For Al4InP5 (R3m) we search for the strain along [0001] under uniaxial stress that gives a mean nearest-neighbour distance of 2.3639 Å within 0.0010 Å. Each run is a PBEsol calculation in SIESTA 5.4.2. Runs are possible only at -3, -2, -1 and 0 %.

Our first setting is 0 %. It gives 2.3898 Å. The value so far is too high. Since stretching a crystal usually moves its atoms apart, the next setting to try is -1 %, which gives 2.3804 Å. From the last two runs, a straight line predicts the target at roughly -2.8 %. The nearest setting on offer is -3 %. It yields 2.3634 Å. This is within the tolerance, and the search is complete after three runs.

The table below collects every run mentioned so far, kept in the order it was carried out.

| strain (%) | mean nearest-neighbour distance (Å) |
|---|---|
| 0 | 2.3898 |
| -1 | 2.3804 |
| -3 | 2.3634 |